We looked for a crystal among 13 crystals that contain palladium whose density is 9.762 g/cm³, within 0.300 g/cm³, calculating one candidate at a time using PBEsol in VASP. The mean atomic mass of every candidate is already known and is listed below.

| candidate | structure | mean atomic mass (u) |
|---|---|---|
| Ba2HgPdO4 | P4/mmm | 80.71 |
| In4AuPd | P4/mmm | 127.11 |
| Ag2PdSn | Pm | 110.22 |
| Cs3KPd2Cl8 | Fmmm | 66.73 |
| ZrPdGe | half-Heusler | 90.09 |
| NiPdSi2 | Pmm2 | 55.32 |
| Rb2AgPdF6 | Fm-3m | 49.92 |
| K2PdH4 | I4/mmm | 26.95 |
| NaLaPd10 | P6/mmm | 102.18 |
| Pd2SiGe | Pmma | 78.39 |
| CuPd2Sn | P-6m2 | 98.77 |
| AgAu2Pd2Pt | Amm2 | 151.62 |
| Fe3Co3Pd | R3 | 64.39 |

For crystals that contain palladium, previous calculations suggest a simple rule: where the mean atomic mass is higher, the density is mostly higher. The next candidate is picked accordingly.

The first candidate is Pd2SiGe, whose density comes out at 8.873 g/cm³. The value falls short, which points to a crystal with a higher mean atomic mass. Next is ZrPdGe (90.09 u), giving 7.937 g/cm³. With ZrPdGe the value went the wrong way, contrary to the rule of thumb. Clearly the mean atomic mass does not decide everything, and the search goes on. Since the value is too low, the next candidate should have a higher mean atomic mass. That is Ag2PdSn, at 110.22 u, and it yields 10.642 g/cm³. A straight-line estimate through the last two results lands at a mean atomic mass of about 103.67 u. Since NaLaPd10, at 102.18 u, is closest among the rest, it was run next and gave 9.650 g/cm³. That matches the target of 9.762 g/cm³, and the search ends with this crystal.